I sought the biaxial strain in the (001) plane at which the density of RbCu4Te3 (P4/mmm) reaches 6.15 g/cm³ within 0.01 g/cm³, using r2SCAN calculations in VASP. Calculations can be carried out only at the following settings: 0, +1.5, +3 and +4.5 %.

My first run used 0 % and gave a value of 6.25 g/cm³. Given that stretching a crystal usually lowers its density, and that the value so far was too high, the appropriate next setting was +3 %. At this setting I found 6.15 g/cm³. This is close enough to 6.15 g/cm³ to fall within the tolerance, so no further runs were needed.